We searched 8 crystals of space group Cmmm that contain tellurium for a Debye temperature of 192 K within 5 K, calculating one candidate at a time with PBEsol in VASP. Known values of the mean atomic mass for the candidates:

| candidate | mean atomic mass (u) |
|---|---|
| Ge4TeSe3 | 81.88 |
| Y4TeSeO4 | 62.62 |
| Sn4TeSe3 | 104.92 |
| Na2YTe2F | 68.18 |
| SnPb3Te4 | 156.34 |
| Bi4TeSeO4 | 110.65 |
| Hg4TeSe3 | 145.86 |
| Pb4TeSe3 | 149.16 |

Earlier results show that, for crystals of space group Cmmm that contain tellurium, the Debye temperature is mostly lower when the mean atomic mass is higher. This guides which candidate comes next.

The first candidate is Pb4TeSe3, with a Debye temperature of 199 K.

Above the target, hence SnPb3Te4 next, whose mean atomic mass of 156.34 u is higher. Result: 195 K.

The result is within tolerance, so this is the crystal sought, and the search ends after two runs.